Calculations with PBEsol in VASP were run for AlGaIn2As4 (P-42m) to find the strain along [001] under uniaxial stress giving a volume per atom of 25.49 Å³, within 0.01 Å³. Only the settings -0.8, 0, +0.8 and +1.6 % were accessible to the calculations.

The first run, at 0 %, gave 25.37 Å³. So far the value had been too low. It is established that stretching a crystal usually gives it more volume, so +0.8 % was chosen for the next run, and it gave 25.43 Å³. A straight line through the last two runs reached the target at about +1.60 %. The nearest available setting was +1.6 %, which gave 25.50 Å³. With this result inside the tolerance, the search was complete after three runs.